Finding a crystal with a chosen minimum optical phonon frequency among crystals of space group Pmm2 that contain nitrogen

Our question: which of 13 crystals of space group Pmm2 that contain nitrogen has a minimum optical phonon frequency of 144.35 cm⁻¹, within 4.00 cm⁻¹? We calculate the minimum optical phonon frequency for one candidate at a time, with PET-OMat-S in UPET. Each candidate's bulk modulus is known from earlier calculations. The table lists them.

```
candidate	bulk modulus (GPa)
VWN2	354.88
Sc5In3N8	179.68
HfCrN2	229.86
HfTaNb2N4	314.78
Ta2NbN3	299.91
Ta2NbVN4	329.09
TiTaCN	244.03
ZrWN2	299.27
NbMoN2	340.71
AlBAsN	118.41
TaNb3N4	324.43
TaVN2	331.65
NbVCN	306.29
```

In earlier results for crystals of space group Pmm2 that contain nitrogen, bulk modulus and minimum optical phonon frequency mostly rise together. So we pick candidates by their bulk modulus. The first candidate is ZrWN2. Its minimum optical phonon frequency comes out at 187.84 cm⁻¹. Since the value exceeds the target, the next candidate should have a lower bulk modulus. This is TiTaCN, at 244.03 GPa, which yields 144.62 cm⁻¹. That is our crystal. In total we made two runs.